We look among 10 crystals that contain germanium for one with a bulk modulus of 69.30 GPa, within 4.00 GPa. The bulk modulus is calculated for one candidate at a time, with SevenNet-l3i5 in SevenNet. For each candidate, the formation energy is known from earlier calculations. The values are as follows.

| candidate | structure | formation energy (eV/atom) |
|---|---|---|
| Mg3Si2GeP6 | C2 | -0.3429 |
| Si7Ge3Pb2 | Cm | 0.1801 |
| Hf2V2SiGe | P4mm | -0.6892 |
| Si5GeSn2 | Pm | 0.1296 |
| Ti2GeSnO6 | Fm-3m | -2.0553 |
| PdRu3Si3Ge | Pm | -0.5171 |
| Si7Ge5 | P3m1 | 0.0132 |
| VSiGe | Fdd2 | -0.2977 |
| Ni7PdSiGe7 | Pm | -0.3522 |
| ZnIn2GeO6 | R-3 | -1.4770 |

Among crystals that contain germanium, those with a higher formation energy mostly have a lower bulk modulus, according to earlier results. The search uses this trend.

We start with Si7Ge3Pb2. It gives 56.31 GPa.

Below the target, the search moves to a lower formation energy and takes Si7Ge5 (0.0132 eV/atom). This gives 82.03 GPa.

A straight line gives about 0.0958 eV/atom for the formation energy. Among the remaining crystals, Si5GeSn2 (0.1296 eV/atom) is nearest. The result is 70.51 GPa.

The tolerance is met. The search is complete after three runs.